At which biaxial strain in the (001) plane does the maximum atomic spin moment of CoIr2Ru (C2/m) come to 1.203 μB, within 0.010 μB? I tried to answer this with BLYP calculations in VASP. All structures were first relaxed with PBE, and the calculations start from those. Only the following settings could be computed: -1.6, -0.8, 0, +0.8 and +1.6 %.

My first run, at −1.6 %, gives 0.957 μB. Because I had started at an extreme setting and fallen short, there was only one direction left to go. I moved to −0.8 % and obtained 1.034 μB. Drawing a straight line through the last two results, I expect the target near +0.96 %. I ran the closest available setting, +0.8 %, and got 1.154 μB. By a straight line through the last two points, the target should lie around +1.45 %. At +1.6 %, the nearest setting, the result is 1.203 μB. This is within the tolerance, so the search is over.